This search looks for the shear strain between [1-100] and [11-20] that brings the band gap of ScAlGaN3 (P3m1) to 1.003 eV within 0.010 eV. All runs use LDA in GPAW 26.7.0. The crystal structures had been relaxed with PBE before these calculations. The available settings were limited to 0, +1.8, +3.6 and +5.4 %.

Starting at 0 %, the calculation gives 1.241 eV. Starting at the edge of the range produced a result that was too high. The search therefore continues on the one remaining side with +1.8 %, for which the calculation gives 1.178 eV. According to a straight line through the two latest runs, the target should be met near +6.8 %. The nearest setting, +5.4 %, gives 0.999 eV. That result lies close enough to 1.003 eV, so no further run is needed.

All runs described above are listed below in the order in which they were made.

\begin{tabular}{lr}
\hline
strain (\%) & band gap (eV) \\
\hline
0 & 1.241 \\
1.8 & 1.178 \\
5.4 & 0.999 \\
\hline
\end{tabular}